In4Se3S (single layer): minimum direct gap against biaxial strain in its plane

The task is to find the biaxial strain in its plane for which the minimum direct gap of In4Se3S (single layer) equals 1.77 eV, allowing 0.02 eV. Runs are done with r2SCAN in VASP. Possible settings for the runs: 0, +0.8, +1.6 and +2.4 % only.

First run at 0 %: 2.07 eV.

An end setting was used first and its value is too high. Only one side is left to search, and +1.6 % comes next, with 1.78 eV. This is close enough to 1.77 eV, so the search ends here, after two runs.